We look for the biaxial strain in the (11-20) plane that brings the volume per atom of Ba3SrTa2O9 (P-3m1) to 16.32 Å³, allowing a deviation of 0.04 Å³. The runs are SevenNet-l3i5 calculations carried out in SevenNet. Calculations are available only at -2, -1, 0, +1 and +2 %, so the answer has to be chosen from among these settings.

At −1 %, the first run gives a value of 15.90 Å³. As the value we have is too low, we use the fact that stretching a crystal usually gives it more volume to decide where to go next. This points to +1 %, for which the calculation gives 16.33 Å³. With this result inside the tolerance, the search is finished.